# A crystal with a set minimum direct gap, sought among crystals of space group Cm

Which of 9 crystals of space group Cm has a minimum direct gap of 2.68 eV, within 0.10 eV? Candidates are calculated one after another with HSE06, run in VASP. Prior to these calculations, all structures had been relaxed with r2SCAN. Known in advance for all candidates is the mean atomic mass, given in the following table.

| candidate | mean atomic mass (u) |
|---|---|
| In8AsP7 | 75.6 |
| Al8AsP7 | 31.7 |
| Al4SbAs3 | 56.8 |
| ScGa3O6 | 35.0 |
| Ga8AsP7 | 53.1 |
| ScAlO3 | 24.0 |
| ScIn3O6 | 48.5 |
| CaVAsO6 | 29.1 |
| K2TaNbO6 | 44.8 |

Previous results for crystals of space group Cm indicate that a higher mean atomic mass mostly comes with a smaller minimum direct gap. Candidates were chosen with this in mind. The search starts with K2TaNbO6, for which a minimum direct gap of 3.77 eV is obtained. The result is too high, so a crystal with a higher mean atomic mass is taken next: Al4SbAs3, with 56.8 u. It gives 1.83 eV. A straight line through the last two points meets the target at a mean atomic mass of about 51.5 u. Ga8AsP7 is taken as nearest, at 53.1 u, and gives 2.25 eV. From a straight line through the two latest results, a mean atomic mass of about 49.3 u is expected to meet the target. ScIn3O6, with 48.5 u, is nearest among the remaining ones. Result: 3.54 eV. The search ends without a match. From the results so far and the rule of the search, the wanted crystal should have a mean atomic mass between 48.5 u and 53.1 u, but none of the untried candidates falls in that range. The closest result was that of Ga8AsP7, at 2.25 eV.